On the choice of strain along [0001] under uniaxial stress that gives ScAlO3 (R3c) a desired band gap

This section follows a search for the strain along [0001] under uniaxial stress that gives ScAlO3 (R3c) a band gap of 4.59 eV, within 0.01 eV, the band gap being calculated with PBEsol in ABINIT 10.8.3. At our disposal are runs at the settings -3.6, -2.4, -1.2 and 0 % and at no others, and it is within this set that the answer has to be found.

The search opens with a run at 0 %, which gives 4.78 eV. The search began at an end of the available settings, where the result proved too high. With every remaining option on the opposite side, the natural next step was −1.2 %, and it produced 4.72 eV. The last two runs, joined by a straight line, suggest that the target is reached at about −3.8 %. We therefore take −3.6 %, the nearest setting, and obtain 4.60 eV. The value is within the tolerance, so the search stops at this point.